Adjusting the strain along [001] under uniaxial stress to reach a required mean nearest-neighbour distance of ZrZn2 (cubic Laves)

A mean nearest-neighbour distance of 2.712 Å, within 0.002 Å, is targeted for ZrZn2 (cubic Laves) by varying the strain along [001] under uniaxial stress. All runs were made in UPET with PET-MAD-S 1.6. Only a fixed set of settings can be used for the runs, namely -3, -2, -1 and 0 %.

At 0 %, a value of 2.740 Å is obtained.

The value so far is too high. Since stretching a crystal usually moves its atoms apart, the next run uses −2 %, which gives 2.712 Å. With this, the tolerance is satisfied and the search was stopped.